A crystal with a work function of 4.00 eV, to within 0.06 eV, is to be found among 14 films that contain gold. Each candidate is calculated in turn with r2SCAN in VASP.

Listed below, for each candidate, is the mean nearest-neighbour distance as obtained in earlier calculations.

| candidate | crystal structure | film | mean nearest-neighbour distance (Å) |
|---|---|---|---|
| LaAu(010) | Cmcm | 17.0 Å | 3.141 |
| CaCdAu2(110) | Heusler | 7.3 Å | 2.933 |
| K2Au3(100) | Immm | 7.3 Å | 2.964 |
| In4Au(110) | Ccce | 8.5 Å | 2.833 |
| ScInAu2(110) | Heusler | 4.7 Å | 2.831 |
| Al5Cu4Au(010) | Cm | 4.1 Å | 2.502 |
| CuAgAu2Sn2(001) | Immm | 13.5 Å | 2.787 |
| Au4IN(100) | I-4m2 | 10.8 Å | 2.193 |
| Cu3AuSn4(10-10) | P-3m1 | 10.8 Å | 2.590 |
| LuAu(110) | CsCl type | 12.3 Å | 2.970 |
| MgAl2AgAu2(10-10) | P-3m1 | 15.5 Å | 2.648 |
| CuAuSnBi(11-20) | P3m1 | 4.4 Å | 2.588 |
| Zr5HfAgAu2(100) | Fmm2 | 4.6 Å | 2.823 |
| Li2GaAu(110) | F-43m | 4.4 Å | 2.556 |

Among films that contain gold, a larger mean nearest-neighbour distance has mostly been found together with a smaller work function in earlier results, and the selection was guided accordingly.

First, LuAu(110) is calculated, giving a work function of 3.62 eV. A crystal with a smaller mean nearest-neighbour distance is required, as the last value is too low. ScInAu2(110), whose mean nearest-neighbour distance is 2.831 Å, yields 4.19 eV. A straight line through the last two results puts the target at a mean nearest-neighbour distance of about 2.877 Å. Of the remaining candidates, In4Au(110) comes closest (2.833 Å), and it gives 4.04 eV. The target of 4.00 eV is matched within the tolerance by this crystal, and the search was closed after three runs.